On the choice of biaxial strain in the (0001) plane that gives Al3CuPt (P3m1) a desired minimum optical phonon frequency

Calculations with PET-OMAD-S in UPET are used to determine the biaxial strain in the (0001) plane at which Al3CuPt (P3m1) attains a minimum optical phonon frequency of 100 cm⁻¹, to within 1 cm⁻¹. The calculations, however, can be carried out only at the settings -1, 0, +1 and +2 %, and the answer must therefore be sought among these values.

A first calculation at 0 % yields 109 cm⁻¹.

Being too high, this calls for a change of setting, but its direction cannot be told from one run. A second run at +1 % gives 100 cm⁻¹. This lies within the tolerance, and the search ends here.